For CaPbSb4O12 (P-31m) I look for the strain along [1-100] under uniaxial stress at which the band gap comes to 2.263 eV, within 0.010 eV, using LDA calculations in CP2K 2026.2. I should add that the structures themselves were relaxed earlier with PBEsol, not with the method used for these values. Runs are possible at -2, -1, 0, +1 and +2 %, and at no other settings.

I begin at -1 %, which gives 2.363 eV. Too high, then. I do not yet know which way to move, so I try 0 %, which gives 2.317 eV. From a straight line through the two latest points I estimate about +1.2 %. So I run at +1 %, the nearest setting available, and find 2.263 eV. That meets the target 2.263 eV within the tolerance, and I stop.